Finding the biaxial strain in the (001) plane that gives TiCoSb (half-Heusler) a chosen density

The question is which biaxial strain in the (001) plane gives TiCoSb (half-Heusler) a density of 7.395 g/cm³, with a tolerance of 0.010 g/cm³. Runs with r2SCAN in VASP 6.6.1 settle it. We can run the calculation only at 0, +0.8, +1.6 and +2.4 %.

We start the search at +2.4 %, which gives 7.309 g/cm³. So far the value is too low. Given that stretching a crystal usually lowers its density, the search turns to +1.6 %, where the calculation yields 7.392 g/cm³. The value falls within the tolerance, which concludes the search.